Finding the strain along [001] under uniaxial stress that gives ZrSi3O8 (Fmm2) a chosen volume per atom

Using PET-MAD-S 1.6+D3(BJ) in UPET, we search for the strain along [001] under uniaxial stress at which the volume per atom of ZrSi3O8 (Fmm2) equals 20.26 Å³, give or take 0.01 Å³. Calculations are available only at -3, -2, -1 and 0 %, so the answer has to be one of these settings.

At 0 %, the starting point, the result is 20.32 Å³.

With the value too high, the relevant fact is that stretching a crystal usually gives it more volume. Accordingly the next run uses -1 %, giving 20.26 Å³. This lies within the tolerance, so 20.26 Å³ counts as reached after two runs in total.